Identifying a crystal with a specified maximum zone-centre phonon frequency without LO shift among crystals of three elements

Among 8 crystals of three elements, one with a maximum zone-centre phonon frequency without LO shift of 704.0 cm⁻¹ within 20.0 cm⁻¹ is sought. Each candidate is calculated separately using SevenNet-0 in SevenNet. The following table gives the bulk modulus of every candidate. These values come from earlier calculations.

```
candidate  structure  bulk modulus (GPa)
Mg2Ni2Sn      P4/mbm               88.35
In2Ni3Pd        I4mm              112.64
ZrNiO3           R-3              136.29
CdGeSe2       P4/mmm               58.18
Mg3HgO4         P2/m              146.32
PtIrO4          Cmmm              232.40
TiSnF6         Fm-3m               43.68
VMoH              Cm              242.09
```

Among crystals of three elements, a higher bulk modulus has mostly gone together with a higher maximum zone-centre phonon frequency without LO shift in earlier results, and the choice was made accordingly.

Starting with CdGeSe2, the calculated maximum zone-centre phonon frequency without LO shift is 132.9 cm⁻¹.

The value is below the target, and Mg3HgO4, with a higher bulk modulus of 146.32 GPa, is tried next. It gives 568.3 cm⁻¹.

The result is too low, so a crystal with a higher bulk modulus is chosen next: PtIrO4, with 232.40 GPa. It gives 707.5 cm⁻¹.

With this result the search is complete: this crystal is the one required.